### Search over pressure for a target lattice parameter c in LuNbSiGeO8 (I-4m2)

Objective: a lattice parameter c of 6.166 Å ± 0.003 Å for LuNbSiGeO8 (I-4m2), reached by adjusting the pressure. Method: rVV10, run in the unnamed plane-wave code. The search is confined to 0, 2, 4 and 8 GPa, since runs are possible at these settings only.

The first run, at 2 GPa, gives 6.150 Å. The result so far is too low, and pressure usually shortens the lattice parameters. On that basis the search continues with 0 GPa, which returns 6.165 Å. That meets the target of 6.166 Å within the set tolerance, so no further runs are needed.